# Shear strain between [11-20] and [1-100] required for a specified mean nearest-neighbour distance in HgCdTe2 (P3m1)

For HgCdTe2 (P3m1), the shear strain between [11-20] and [1-100] is varied until the mean nearest-neighbour distance equals 2.871 Å within 0.001 Å. Each run is a PBE calculation in VASP. The accessible settings are limited to 0, +1.8, +3.6 and +5.4 %.

Starting at 0 %, the calculation gives 2.874 Å. First run at an extreme setting: value too high. Remaining settings are all on one side. Next run: +3.6 %, result 2.867 Å. From a straight line through the two latest results, the target falls at roughly +1.5 %. The closest available setting is +1.8 %. It yields 2.871 Å. The target of 2.871 Å is met within tolerance, and the search stops here.